Finding the biaxial strain in its plane at which Sn3PbSe2S2 (single layer) reaches a target minimum direct gap

Calculations with PBEsol in VASP are used to find the biaxial strain in its plane at which the minimum direct gap of Sn3PbSe2S2 (single layer) equals 1.234 eV within 0.009 eV. Runs are restricted to 0, +1.5, +3 and +4.5 %, and the search is confined to these settings.

First, 0 %: the run gives 1.124 eV. The search began at the limit of the available settings, and the result there was too low. With only one direction left open, the next run took +1.5 % and returned 1.170 eV. A linear estimate puts the target at roughly +3.6 %, so the next run is at +3 %, the closest setting. It gives 1.238 eV. Since the result is within the tolerance, the search ends.